### Finding the number of layers that gives GaS (P6_3/mmc) a target minimum direct gap

For GaS (P6_3/mmc), we look for the number of layers that gives a minimum direct gap of 1.60 eV within 0.05 eV, using LDA calculations in VASP. We take the crystal structures as relaxed with PBE+D3(BJ) and do not relax them again. We restrict the calculations to the settings 1, 2, 3 and 4 layers, since the setup admits no others.

We begin with a run at 3 layers. It gives 1.76 eV. This is too high, and one run does not show which way to go, so we make a second run at 4 layers. It gives 1.61 eV. This lies within the tolerance, and the search ends after two runs.